Pressure and the density of Sr2ZrSnO6 (P4/mmm)

Sought here is the pressure at which Sr2ZrSnO6 (P4/mmm) attains a density of 5.84 g/cm³, within 0.02 g/cm³, as calculated with PET-OMat-S in UPET. Only the following settings are available for the runs: 0, 3, 6 and 9 GPa.

Starting at 3 GPa, the calculation yields 5.72 g/cm³. It is known that pressure raises the density. As the current value is too low, the next setting is 6 GPa, and it gives 5.83 g/cm³. This lies within the tolerance, and the search ends here.